**In-plane stress of AlGaNi2 (P4/mmm) as a function of biaxial strain in the (110) plane**

We want the biaxial strain in the (110) plane at which AlGaNi2 (P4/mmm) has an in-plane stress of 1.47 GPa, to within 0.30 GPa. The runs below use PET-MAD-S 1.6 in UPET. Only the settings -2, -1, +1 and +2 % can be used here, so any value in between has to be judged from these runs.

We start at +2 %. This gives 2.23 GPa.
The current value is too high, and more stretching needs more tensile stress. This points to −1 % as the next setting. The run gives −1.13 GPa.
From a linear estimate through the last two points, the target should be reached at roughly +1.3 %. Running at the nearest setting, +1 %, gives 0.96 GPa.
This search finds no acceptable setting. The results for the adjacent settings +1 % and +2 % lie on either side of 1.47 GPa, and both fall outside the tolerance. +1 % is closer, with 0.96 GPa. By linear interpolation, the target corresponds to roughly +1.4 %.